The question here is at which biaxial strain in the (010) plane the minimum direct gap of TaNbO5 (Pmc2_1) reaches 2.69 eV, to within 0.01 eV. We answer it with LDA calculations in the unnamed code. The available settings are -1, 0, +1 and +2 %. Any answer therefore has to be one of these values.

At 0 %, the starting point, the calculation yields 2.74 eV.

The value is above the target. With only one point we cannot yet say in which direction to move, so we try +1 % next and get 2.70 eV. That is close enough to the target of 2.69 eV, and no further runs were needed. In total the search took two runs.